Calculations with PBEsol in Quantum ESPRESSO were used to find which of 8 crystals of space group Amm2 has an estimated Vickers hardness of 6.2 GPa, within 0.1 GPa. We calculated one candidate at a time. Earlier calculations provide the bulk modulus for every candidate. These values are given in the following table.

```
candidate,bulk modulus (GPa)
GaIn3Sb2P2,53.98
AlGaB2N4,265.93
GaIn3P4,69.74
Al4As3P,75.33
GaIn3Sb4,43.89
Al4P3N,97.67
Al4AsP3,83.03
Ga2In2AsP3,71.41
```

Among crystals of space group Amm2, a higher bulk modulus mostly goes with a higher estimated Vickers hardness, according to earlier results. We use this to guide the search.

1. Al4AsP3 was calculated first and gave an estimated Vickers hardness of 6.7 GPa.
2. Since the value was above the target, we chose a crystal with a lower bulk modulus. The choice was Al4As3P, at 75.33 GPa, which gave 6.2 GPa.

It is therefore the crystal that was looked for. The search required two runs.